This section searches 9 films that contain gallium for an ionisation energy of 5.20 eV within 0.03 eV, calculating one candidate after another with r2SCAN in GPAW.

Known band gap of the candidates (earlier calculations):

```
candidate         crystal structure                    film  band gap (eV)
AlGa4As5(010)                    Cm                   4.0 Å            2.0
Ga2SbAs(110)                      –  8 Å, Sb at the surface            0.8
GaIn2Sb3(100)                  Imm2                   4.5 Å            1.3
Ga2InSb3(100)                 I-4m2                   8.9 Å            0.7
Al2GaSb2As(010)                Imm2                  19.1 Å            0.8
AlGaInAs3(11-20)               P3m1                   8.3 Å            1.5
AlGa2Sb3(100)                 I-4m2                   4.4 Å            1.3
Ga2BAs3(11-20)                 P3m1                   5.8 Å            0.3
AlGaSbAs(11-20)                P3m1                   4.2 Å            1.9
```

In earlier results for films that contain gallium, the ionisation energy mostly rises with the band gap: a larger band gap goes with a higher ionisation energy. The candidates are chosen accordingly.

Run 1: AlGaSbAs(11-20), 5.59 eV. The value is above the target, which calls for a smaller band gap. AlGa2Sb3(100), at 1.3 eV, gives 5.19 eV. The tolerance is met, and this crystal is the one looked for. The search took two runs.